The question is which biaxial strain in the (100) plane brings the strain normal to the plane of Al8GaInAs10 (Cm) to 1.26 %, within 0.10 %. Calculations with PBE in VASP 6.6.1 answer it. Runs are possible only at -2, -1, +1 and +2 %.

The first run, at -1 %, gives 0.61 %.

So far the result is too low. Since a crystal that is stretched in a plane usually gets thinner across it, the next setting is -2 %. It gave 1.27 %. The value falls inside the tolerance. The search took two runs in all.